Here the task is to pick, out of 11 crystals of space group P4_2/mmc, one whose formation energy is −0.55 eV/atom, within 0.03 eV/atom. Each candidate is run separately with r2SCAN in VASP. Earlier calculations give the mean nearest-neighbour distance of every candidate, listed below.

```
candidate   mean nearest-neighbour distance (Å)
PtSe                                      2.440
Ti2AlW                                    2.559
MnAlCo2                                   2.453
MgAuPd2                                   2.719
AgSbTe2                                   2.972
LiAg2Sn                                   2.794
BaNaHfBiO6                                2.232
GaAuPd2                                   2.657
CuO                                       1.936
PtS                                       2.322
Ta2AlW                                    2.619
```

To pick the next candidate, it helps that earlier results for crystals of space group P4_2/mmc show the formation energy mostly rising with the mean nearest-neighbour distance: a larger mean nearest-neighbour distance tends to mean a higher formation energy. Starting with GaAuPd2, the result is −0.42 eV/atom. That is too high, so a crystal with a smaller mean nearest-neighbour distance comes next: Ta2AlW, whose mean nearest-neighbour distance is 2.619 Å. It gives −0.13 eV/atom. That moved away from the target for Ta2AlW, so the rule based on mean nearest-neighbour distance clearly has limits. Since the result is above the target, I picked PtSe, with a smaller mean nearest-neighbour distance of 2.440 Å, and got −0.38 eV/atom. From a linear estimate, the target should be near a mean nearest-neighbour distance of 2.318 Å. Among the remaining crystals, PtS (2.322 Å) is closest and gives −0.55 eV/atom. Close enough: this is the crystal that was wanted.